At what strain along [001] under uniaxial stress does the volume per atom of HfTi2V3N6 (C2/m) come to 9.13 Å³, within 0.01 Å³? This is settled by calculations with PET-OMAD-S in UPET. Runs could be performed at -2, -1, 0, +1 and +2 % and at no other settings.

The first run, at +1 %, gives 9.29 Å³. Since stretching a crystal usually gives it more volume and the present value is too high, −1 % is the natural next setting. It yields 9.18 Å³. By a linear estimate from the last two runs, the target lies at about −1.9 %. The nearest setting, −2 %, yields 9.12 Å³. The result meets the target of 9.13 Å³ within the tolerance, so the search stops here.

Each run described above appears in the table below, in the order carried out.

| strain (%) | volume per atom (Å³) |
|---|---|
| 1 | 9.29 |
| −1 | 9.18 |
| −2 | 9.12 |